Exercise: at which pressure does the product of resistivity and mean free path of LaH2 (fluorite) reach 15.735 ×10⁻¹⁶ Ω m², within 0.080 ×10⁻¹⁶ Ω m²? We answer this with calculations using r2SCAN in the unnamed plane-wave code. Calculations are available only at 0, 2.5, 5 and 10 GPa.

The first run is at 2.5 GPa. It gives 16.947 ×10⁻¹⁶ Ω m².

The value exceeds the target. A second point is needed to see the trend. At 10 GPa we get 15.784 ×10⁻¹⁶ Ω m². The target of 15.735 ×10⁻¹⁶ Ω m² is reached within the tolerance. The search ends after two runs.